**Selection from films that contain nickel by maximum atomic spin moment**

The aim is to identify, among 12 films that contain nickel, one with a maximum atomic spin moment of 0.974 μB (within 0.100 μB), calculating candidates one after another with PBEsol in VASP. Before these calculations, the structures had been relaxed with PBE. Listed below is the density of states near the Fermi level for each candidate, as known from earlier calculations.

| candidate | crystal structure | film | DOS within 0.2 eV of the Fermi level (states/eV per atom) |
|---|---|---|---|
| Ni2AuIr(110) | Pmmm | 4.3 Å | 1.482 |
| MnAlNiSi(110) | F-43m | 8.0 Å | 0.419 |
| FeCoNi2Si4(110) | – | 9 Å, Fe at the surface | 0.731 |
| MnFe2Ni(110) | Pmmm | 4.1 Å | 1.133 |
| Fe3CoNiPt(010) | Amm2 | 7.4 Å | 1.107 |
| Al3Ni2Pt2Ru3(11-20) | – | 8 Å, Ru at the surface | 0.801 |
| Al5Fe2Ni7(110) | – | 14 Å, Fe at the surface | 0.685 |
| Fe3CoNiPd(010) | Amm2 | 7.4 Å | 1.093 |
| Fe2CoNi(001) | Cmcm | 6.2 Å | 0.928 |
| MnNi2Ge2(001) | Cmcm | 14.9 Å | 0.580 |
| Ni6PtGe(111) | – | 8 Å, Ge at the surface | 1.585 |
| FeNi(10-10) | R-3m | 5.8 Å | 1.184 |

For films that contain nickel, earlier results indicate that the maximum atomic spin moment is mostly smaller where the density of states near the Fermi level is higher. This relation was used to choose candidates.

Calculation starts with Fe3CoNiPt(010), which gives 3.012 μB. The value lies above the target. The search therefore moves to Ni6PtGe(111), whose density of states near the Fermi level of 1.585 states/eV per atom is higher, and obtains 0.476 μB. The linear estimate based on the last two results is a density of states near the Fermi level of about 1.491 states/eV per atom. Of the candidates not yet calculated, Ni2AuIr(110) (1.482 states/eV per atom) lies nearest and yields 0.809 μB. Since the value is below the target, the next choice is FeNi(10-10), whose density of states near the Fermi level is lower at 1.184 states/eV per atom. The result is 2.904 μB. No crystal meeting the criterion was found. Taken together, the computed results and the search rule place the required density of states near the Fermi level between 1.184 states/eV per atom and 1.482 states/eV per atom, and none of the candidates not yet computed lies in this window. The nearest value obtained was 0.809 μB, for Ni2AuIr(110).